This search covers 10 crystals of space group Cmc2_1. The goal is a minimum direct gap of 1.69 eV within 0.10 eV, and we calculate candidates one at a time using r2SCAN in VASP 6.6.1. Earlier calculations give the volume per atom of each candidate, listed below.

| candidate | volume per atom (Å³) |
|---|---|
| Li2SiO3 | 9.72 |
| LaTaO4 | 13.71 |
| Cs2Se3 | 39.16 |
| GeSnSe2 | 26.10 |
| Li2SnO3 | 11.85 |
| Si3GeC2 | 13.19 |
| Cd3Se2S | 27.73 |
| Zn2CdSe3 | 24.62 |
| B3AsP2 | 12.30 |
| Na2S3 | 21.19 |

For crystals of space group Cmc2_1, earlier calculations suggest that the volume per atom and the minimum direct gap tend to move in opposite directions: a larger volume per atom mostly means a smaller minimum direct gap. That guides which candidate to try.

1. First up is LaTaO4, with a minimum direct gap of 3.93 eV.
2. The result is too high, so the next volume per atom should be larger. GeSnSe2 has 26.10 Å³. It gives 0.47 eV.
3. From a straight line through the last two results, the target lies at a volume per atom of about 21.73 Å³. The best match left is Na2S3, with 21.19 Å³, and it gives 1.66 eV.

That fits the target of 1.69 eV, so this crystal is the answer.